## Finding the strain along [010] under uniaxial stress that gives MgZnO2 (Cm) a set volume per atom

The question is which strain along [010] under uniaxial stress brings the volume per atom of MgZnO2 (Cm) to 12.327 Å³, within 0.006 Å³. Each run uses PBE in VASP. The search is limited to runs at 0, +1.5, +3 and +4.5 %.

The first run, at +4.5 %, gives 12.396 Å³. The current value is too high. As stretching a crystal usually gives it more volume, the search steps to +3 % and obtains 12.370 Å³.

The last two runs, joined by a straight line, point to about +0.5 %. 0 % is the closest available and gives 12.277 Å³. A linear estimate from the last two runs puts the target near +1.6 %. The closest setting, +1.5 %, yields 12.330 Å³. That meets the target of 12.327 Å³ within tolerance. The search stops here, after four runs.